The density of Cs2AuBiBr6 (P4/mmm) should come to 5.7 g/cm³, give or take 0.1 g/cm³. We vary the pressure and compute the density with PBEsol in GPAW. The search is limited to 0, 1, 2, 3 and 4 GPa. Runs at other settings are not possible.

We start at 3 GPa. The result is 5.9 g/cm³. Because pressure raises the density, a result that is too high calls for a move toward 2 GPa. That run gives 5.7 g/cm³. The result meets the tolerance. We stop here.